Target lattice parameter c of LaYCuS4 (I4mm): scan over pressure

The question was at which pressure the lattice parameter c of LaYCuS4 (I4mm) would come to 15.001 Å, with a tolerance of 0.020 Å. Calculations with PBEsol in GPAW were used to answer it. Calculations were possible only at 0, 5, 10, 15 and 20 GPa, so the search was restricted to these settings.

A first run was made at 0 GPa. It gave 15.317 Å.

So far the value had been too high. It is established that pressure usually shortens the lattice parameters, so 5 GPa was chosen for the next run, and it gave 15.133 Å.

From the last two runs, a linear estimate placed the target near 8.6 GPa. We used the closest available setting, 10 GPa, and obtained 14.994 Å.

The value fell within the tolerance around the target of 15.001 Å, which ended the search.